At which pressure does the volume per atom of Ta5MoC6 (C2/m) hit 10.40 Å³, within 0.03 Å³? We find out by running LDA calculations in SIESTA 5.4.2. The choice is restricted to the settings we can actually run, which are 0, 5, 10 and 20 GPa.

Our first run is at 0 GPa. It comes out at 10.67 Å³. So far the result is too high. We know that pressure lowers the volume per atom, so that points to 5 GPa as the next setting. It gives 10.53 Å³.

A straight line through the last two runs reaches the target at about 9.6 GPa. The nearest available setting is 10 GPa, which gives 10.39 Å³. The search ends here, since this is within the tolerance. Total: three runs.